Crystals of space group Pm that contain selenium: screening for a given minimum direct gap

Among 10 crystals of space group Pm that contain selenium, I wanted one with a minimum direct gap of 1.02 eV, to within 0.07 eV. The minimum direct gap was calculated with r2SCAN+D3(BJ) in the unnamed code for one candidate at a time. I collected the formation energy of the candidates from earlier calculations in this table:

```
candidate    formation energy (eV/atom)
As3PSe6                         −0.0699
Mo2SeS3                         −0.9853
Th2SeS5                         −1.8107
HfTiSe6                         −1.0635
W4Te3Se5                        −0.4000
Bi2Sb2Te5Se                     −0.2256
ZrPtSe2S2                       −1.0222
Mg2ZnCdSe4                      −1.1088
TiPtSe2S2                       −0.9127
PtSnSe2S2                       −0.5062
```

For crystals of space group Pm that contain selenium, earlier results point to a pattern: a higher formation energy usually comes with a smaller minimum direct gap. That is what I went by here.

The first candidate is PtSnSe2S2, and its minimum direct gap comes out as 1.37 eV. Since the result is above the target, I picked Bi2Sb2Te5Se, with a higher formation energy of −0.2256 eV/atom. Its result is 0.40 eV. Linear estimate: formation energy of about −0.4050 eV/atom. Nearest candidate left: W4Te3Se5 (−0.4000 eV/atom), result 1.10 eV. After three runs, the search ends without a match. Going by the results so far and the rule I used to pick candidates, the crystal I am after should have a formation energy between −0.4000 eV/atom and −0.2256 eV/atom, but none of the untried candidates falls in that range. The closest I got was W4Te3Se5, at 1.10 eV.